This search looks for the biaxial strain in the (0001) plane at which the minimum direct gap of Al2AsP (R3m) comes to 2.02 eV, within 0.02 eV, using PBE in GPAW 26.7.0. For this question, the workflow performs runs at -1.5, -0.75, 0, +0.75 and +1.5 % and at no intermediate setting.

We start at 0 % and obtain 2.11 eV.

This is too high, and one run does not show which way to move, so the second run goes to -1.5 %. It gives 2.20 eV.

From a linear estimate on the last two points, the target lies at about +1.50 %. The run at the nearest setting, +1.5 %, gives 1.90 eV.

The results at 0 % and +1.5 % lie on either side of the target. A run at +0.75 %, between them, yields 2.02 eV.

The result matches the target of 2.02 eV within the tolerance, and the search stops after four runs.